# Adjusting the biaxial strain in the (0001) plane to reach a wanted volume per atom in GaInSeS (P3m1)

Problem: at which biaxial strain in the (0001) plane does the volume per atom of GaInSeS (P3m1) reach 25.614 Å³, within 0.060 Å³? We answer this with calculations using PBE+D3(BJ) in the unnamed code. The calculations are limited to the settings 0, +1.2, +2.4 and +3.6 %.

A first calculation at +2.4 % yields 25.992 Å³. We have a value that is too high. It is known that stretching a crystal usually gives it more volume. That points the search toward +1.2 %. With +1.2 % we obtain 25.608 Å³. The result agrees with the target 25.614 Å³ within the tolerance. We stop after two runs.